## Matching a wanted maximum zone-centre phonon frequency without LO shift within crystals of space group P4/mmm

Among 10 crystals of space group P4/mmm, we look for one with a maximum zone-centre phonon frequency without LO shift of 194.6 cm⁻¹, within 20.0 cm⁻¹. Each candidate is calculated in turn with PET-MAD-S 1.6 in UPET. The candidates and their volumes per atom, as found in earlier calculations, are these:

\begin{tabular}{lr}
\hline
candidate & volume per atom (Å³) \\
\hline
CsSnI2Br & 45.077 \\
Ba2VInO6 & 13.599 \\
NaAs & 20.012 \\
CsAgF2 & 21.224 \\
AlPbS2F & 17.556 \\
SrCaPI & 31.231 \\
K2TaVO6 & 11.894 \\
LiCu4Bi2P & 21.074 \\
Ti2TaMo3 & 16.240 \\
InCu2Au & 15.361 \\
\hline
\end{tabular}

Earlier results for crystals of space group P4/mmm show that those with a larger volume per atom mostly have a lower maximum zone-centre phonon frequency without LO shift. This guides the choice among the candidates.

We begin with K2TaVO6. Its maximum zone-centre phonon frequency without LO shift comes out as 755.5 cm⁻¹.

To lower the result, we choose SrCaPI, whose volume per atom of 31.231 Å³ is larger. The calculation gives 210.9 cm⁻¹.

Its value matches the target of 194.6 cm⁻¹ within the tolerance, so this is the crystal the search looked for.